Which of the point defects in crystals that contain oxygen has the desired substitution energy?

The aim was to find, among 11 point defects in crystals that contain oxygen, a crystal whose substitution energy is 4.800 eV to within 0.300 eV. Each candidate was calculated separately using PBEsol in VASP.

The table below gives the change in volume per atom of the candidates, taken from earlier calculations.

| candidate | crystal structure | defect | change in volume (%) |
|---|---|---|---|
| ZnO | wurtzite | Ta-doped, cell of 36 atoms | 4.5 |
| SrSiO3 | P-1 | Se-doped, cell of 30 atoms | 8.2 |
| BiFeO3 | R3c | Co-doped, cell of 30 atoms | −0.9 |
| IrO2 | P4_2/mnm | Cr-doped, cell of 24 atoms | −1.3 |
| ScIn3O6 | R3 | Ca-doped, cell of 40 atoms | 1.6 |
| KLaHf2O6 | I-42m | Na-doped, cell of 40 atoms | −0.5 |
| La2TaNbO8 | C2 | As-doped, cell of 24 atoms | 8.4 |
| GaInO3 | R3c | Si-doped, cell of 40 atoms | −0.1 |
| BaSr2Hf3O9 | P4/mmm | P-doped, cell of 30 atoms | 4.3 |
| ZrTi2Pb3O9 | Pm | Nb-doped, cell of 30 atoms | 0.8 |
| NaLiCrO4 | Cmcm | Ta-doped, cell of 28 atoms | 3.1 |

Earlier results for point defects in crystals that contain oxygen show that those with a larger change in volume per atom mostly also have a higher substitution energy, and this is used to guide the choice of candidates.

The calculation for Cr-doped IrO2, the first candidate, gives −3.302 eV.

The value is too low. Moving to a larger change in volume per atom, the next candidate was Se-doped SrSiO3, with 8.2 %, and it gave 4.728 eV.

This is the crystal in question, and the search ends after two runs.